**Adjusting biaxial strain in its plane to reach a given mean nearest-neighbour distance in WMoS4 (single layer)**

At which biaxial strain in its plane does WMoS4 (single layer) have a mean nearest-neighbour distance of 2.408 Å, within 0.001 Å? This is determined with PBE calculations in VASP. The answer must come from runs at -1, 0, +1 and +2 %, since these are the only settings that can be computed.

The first run, at 0 %, gives 2.414 Å.

Stretching a crystal usually moves its atoms apart. As the value is too high, −1 % is the next setting to try. It gives 2.408 Å.

This meets the target: −1 % gives 2.408 Å, after two runs.